At which biaxial strain in the (001) plane does the mean nearest-neighbour distance of CrMoSb4 (P2/m) reach 2.6746 Å, within 0.0007 Å? Calculations with PBEsol in VASP 6.6.1 answer this question. Runs are restricted to -1.5, -1, -0.5 and 0 %, and no intermediate settings can be computed.

With the first setting, 0 %, the value is 2.6842 Å. So far the value is too high. Since stretching a crystal usually moves its atoms apart, the next setting lies on the side that corrects this, and -1 % gives 2.6743 Å. That is close enough to 2.6746 Å, so the search stops after two runs.